The aim of this part is to find the strain along [001] under uniaxial stress at which the mean nearest-neighbour distance of ZrTiSi3Ge (C2) reaches 2.6492 Å, to within 0.0020 Å, using r2SCAN calculations in VASP. Only the settings 0, +1.2, +2.4 and +3.6 % were available for the runs.

The search begins at 0 %, where the result is 2.6156 Å. Physics gives a clear hint here: stretching a crystal usually moves its atoms apart. With the value too low, the next setting to try was +1.2 %, and it produced 2.6286 Å. Drawing a straight line through the last two results, the target would be reached at about +3.1 %. The closest setting available is +3.6 %, and it gives 2.6498 Å. Since this result lies within the tolerance, the search was complete after three runs.